Which of 9 crystals of space group P-6m2 has a maximum atomic spin moment of 1.9 μB, within 0.1 μB? We calculate the maximum atomic spin moment for one candidate at a time, with r2SCAN in the unnamed code. The volume per atom of every candidate is known from earlier calculations. Here they are.

| candidate | volume per atom (Å³) |
|---|---|
| Mg4ZnNi3O8 | 11.0 |
| MgCuO2 | 10.8 |
| Co3Cu5 | 12.4 |
| Th2CoAu3 | 22.2 |
| NiAu2Pt | 15.4 |
| Fe3Mo3Sn2 | 15.9 |
| CoPdRu2Si2 | 12.8 |
| Fe7Sn4 | 15.7 |
| Eu3BiP | 39.8 |

Among crystals of space group P-6m2, a larger volume per atom mostly goes with a larger maximum atomic spin moment. Earlier results show this. It guides our choice.

We begin with Mg4ZnNi3O8 and obtain 1.7 μB. The value is below the target. Next comes Co3Cu5, whose volume per atom is larger at 12.4 Å³. The result is 1.9 μB. With this crystal the search is complete.